### A wanted formation energy among crystals that contain gallium: work so far

This search covers 11 crystals that contain gallium. The target is a formation energy of -1.232 eV/atom, with a tolerance of 0.060 eV/atom, and I calculate the candidates singly with PET-MAD-S 1.6 in UPET.

Here are the known values of the volume per atom for the candidates, taken from earlier calculations.

\begin{tabular}{lrr}
\hline
candidate & structure & volume per atom (Å³) \\
\hline
ScGaN2 & P-4m2 & 12.9 \\
Y5GaN6 & Cm & 16.3 \\
GaAs3N4 & P3m1 & 16.9 \\
Ga6AsP4N & P1 & 18.9 \\
AlGa2Sb3 & P3m1 & 29.1 \\
GaInB2Sb4 & Cm & 24.4 \\
Ca2GaAg & Amm2 & 26.9 \\
LaYGa4Pt4 & P4mm & 19.0 \\
AlGaAu & R-3m & 18.5 \\
ZnAl3Ga4 & Cm & 18.9 \\
Y3GaN4 & P-43m & 16.4 \\
\hline
\end{tabular}

Earlier results for crystals that contain gallium indicate that the formation energy tends to be higher when the volume per atom is larger, so I chose candidates with this in mind.

First I calculated Ca2GaAg, and the formation energy is -0.395 eV/atom.

Above target, so the next candidate is LaYGa4Pt4, with a smaller volume per atom of 19.0 Å³. It gives -1.052 eV/atom.

From a linear estimate over the last two runs, the volume per atom should be about 16.8 Å³. The closest remaining candidate is GaAs3N4 at 16.9 Å³, which gives 0.413 eV/atom.

The rule of thumb failed for GaAs3N4, whose result moved away from the target. The volume per atom alone does not settle it, so the search continues. Since the result is too high, I moved to ScGaN2, whose volume per atom is smaller at 12.9 Å³. The result is -1.204 eV/atom.

I therefore ended the search here, since this is the crystal I set out to find.